**Tuning the density of SiO2 (I-42d) through the pressure**

To find where the density of SiO2 (I-42d) equals 2.323 g/cm³ within 0.030 g/cm³, we vary the pressure and calculate each setting with PET-OMat-S in UPET. We compute this quantity only at 0, 2.5, 5 and 7.5 GPa.

A first calculation at 7.5 GPa gives 2.702 g/cm³.

With the current value too high, we turn to 5 GPa, because pressure raises the density. This run yields 2.527 g/cm³.

Drawing a straight line through the two latest results places the target at about 2.1 GPa. At the nearest setting, 2.5 GPa, we find 2.342 g/cm³.

This run satisfies the tolerance and completes the search.